Here 12 crystals of three elements are screened for a minimum direct gap of 2.58 eV, with a tolerance of 0.20 eV, by calculating one candidate after the other with PBE0@PBE in GPAW 26.7.0. The geometries used here come from an earlier relaxation with r2SCAN. The mean atomic mass, known beforehand for all candidates, is given in the table below.

```
candidate            mean atomic mass (u)
B3Sb2As (Imm2)                       58.5
Si2GeO6 (C222)                       25.0
ZrHfO4 (I4_1/a)                      55.6
InAlN2 (P3m1)                        42.5
Ga3As2P (I-4m2)                      65.0
ZrSi3O8 (P-4m2)                      25.3
Al5Ga3N8 (P1)                        28.5
Si3GeO8 (P312)                       23.7
Hf2N2O (C2/c)                        80.2
Bi3AsSe3 (R3m)                      134.1
La2SO2 (P-3m1)                       68.4
ZrSO (half-Heusler)                  46.4
```

Since earlier results for crystals of three elements show that a higher mean atomic mass mostly comes with a smaller minimum direct gap, that relation is used to decide which candidate to try. The search begins with ZrHfO4, for which the minimum direct gap is 7.04 eV. The result is too high, so a crystal whose mean atomic mass is higher comes next. That is Bi3AsSe3 (134.1 u), which gives 2.75 eV. Since this meets the target value 2.58 eV, the search is finished.